Pressure needed to reach a target lattice parameter c in AlGa3O6 (Cm)

We look for the pressure at which the lattice parameter c of AlGa3O6 (Cm) equals 5.825 Å, allowing a tolerance of 0.003 Å. The answer comes from calculations with PBE in VASP 6.6.1. Calculations are available only at the following settings: 0, 2, 4 and 8 GPa.

A first calculation at 4 GPa yields 5.788 Å.

Because pressure usually shortens the lattice parameters, a result that is too low tells us which side to search on. The next run uses 0 GPa and gives 5.826 Å.

This is within the tolerance, so the search ends here.

An interpolation between the runs puts the exact value of 5.825 Å at about 0.11 GPa.